## Finding the pressure that gives InP (wurtzite) a chosen band gap

This search looks for the pressure that gives InP (wurtzite) a band gap of 0.48 eV, to within 0.01 eV. Each run is a PBE calculation in ABINIT. Runs can be made at 0, 0.5, 1 and 1.5 GPa only.

A first calculation at 1.5 GPa yields 0.61 eV. A result that is too high at an extreme setting leaves settings on one side only. The search therefore continued with 1 GPa. This run gave 0.57 eV. By a linear estimate, the target lies at about -0.12 GPa. The run is made at 0 GPa, the nearest possible setting. It yields 0.48 eV. The result lies within the tolerance. No further runs were needed.

All runs are given in the following table. They appear in the order in which they were made.

| pressure (GPa) | band gap (eV) |
|---|---|
| 1.5 | 0.61 |
| 1 | 0.57 |
| 0 | 0.48 |